At what biaxial strain in the (001) plane does ScN (rock salt) get a strain normal to the plane of 0.71 %, within 0.10 %? Calculations with LDA in CP2K 2026.2 answer that. The available runs are at -3, -1.5, +1.5 and +3 %, and computing at any other setting was not possible.

At +3 %, the first calculation comes out at -1.38 %.

Given that a crystal that is stretched in a plane usually gets thinner across it and that the result is too low, -1.5 % is next. That run returned 0.75 %.

With that, the target is met within tolerance and no further runs are needed.